**A wanted minimum direct gap among crystals that contain selenium**

Which of 12 crystals that contain selenium has a minimum direct gap of 0.33 eV, within 0.05 eV? The minimum direct gap is calculated with PBEsol in GPAW 26.7.0, one candidate at a time.

We already have the mean atomic mass for all candidates, as listed here.

| candidate | structure | mean atomic mass (u) |
|---|---|---|
| Mg2ZnCdSeS3 | Cm | 50.19 |
| Pb3Te2Se | Immm | 159.30 |
| Pb3Te2Se | P3m1 | 159.30 |
| In4SeS3 | Pm | 79.30 |
| CsPt2Se3 | R-3m | 126.66 |
| Zn3SeS2 | P31m | 56.54 |
| Mg3TeSe2 | P-3m1 | 59.74 |
| KYHf2Se6 | Amm2 | 95.88 |
| Rb2SeI3Cl3 | R3m | 81.88 |
| Pt4Te3SeS4 | R3m | 114.19 |
| Li2HfPbSe4 | Pmm2 | 89.43 |
| NaBiSeS | R3m | 85.75 |

In previous results for crystals that contain selenium, the minimum direct gap is mostly smaller when the mean atomic mass is higher. That trend guides which candidate to try.

The search begins with NaBiSeS, whose minimum direct gap is 1.39 eV.

That is above the target, so the next candidate has a higher mean atomic mass: Pb3Te2Se (Immm), at 159.30 u. It gives 0.36 eV.

That matches the target 0.33 eV within the tolerance, and the search ends after two runs.